The question is at which biaxial strain in the (001) plane the mean nearest-neighbour distance of Si4GeC3 (Pmm2) reaches 1.973 Å, within 0.001 Å. Calculations with r2SCAN in VASP are used to answer it. No settings other than -0.75, 0, +0.75 and +1.5 % could be computed in this series.

The series began at 0 %, with a result of 1.963 Å. It is known that stretching a crystal usually moves its atoms apart. As the present value is too low, the search moved to +0.75 %, which gave 1.968 Å. A linear estimate from the last two results places the target near +1.50 %. The run at +1.5 %, the closest setting available, gave 1.973 Å. The result agrees with the target of 1.973 Å within the tolerance, so no further runs are needed. The search took three runs.